## Searching crystals of three elements for a target maximum zone-centre phonon frequency without LO shift

The question is which of 14 crystals of three elements has a maximum zone-centre phonon frequency without LO shift of 391 cm⁻¹, within 20 cm⁻¹. The maximum zone-centre phonon frequency without LO shift is calculated with SevenNet-l3i5 in SevenNet, one candidate at a time.

Earlier calculations give the mean nearest-neighbour distance of each candidate, listed in the table below.

```
candidate,structure,mean nearest-neighbour distance (Å)
Ga4BiSb3,P-4m2,2.70
ZrCrN2,P-6,2.06
TiSiO4,Cmmm,1.84
Hf3P2S3,P-62m,2.55
Zr4HfN5,C2/m,2.26
BaMgGe,half-Heusler,3.18
YTiO3,R-3c,2.07
NbAlO4,I4_1/a,1.84
HfMoN,P3m1,2.15
Al5In2P7,I-4m2,2.42
Pd4SiGe,Pmc2_1,2.46
Ti2S2O,P-6m2,2.24
AuPd2Sn,Ama2,2.81
YCu4Au,F-43m,2.66
```

Among crystals of three elements, a larger mean nearest-neighbour distance mostly goes with a lower maximum zone-centre phonon frequency without LO shift, according to earlier results. The search uses this trend to pick the next candidate. The search opens with Zr4HfN5, at 485 cm⁻¹. Since the result exceeds the target, the next choice is Al5In2P7, whose mean nearest-neighbour distance of 2.42 Å is larger. It yields 417 cm⁻¹. Following a straight line through the two latest results, the target lies at a mean nearest-neighbour distance near 2.48 Å, so Pd4SiGe (2.46 Å), the nearest remaining candidate, is tried and gives 390 cm⁻¹. This crystal is the one sought, which ends the search after three runs.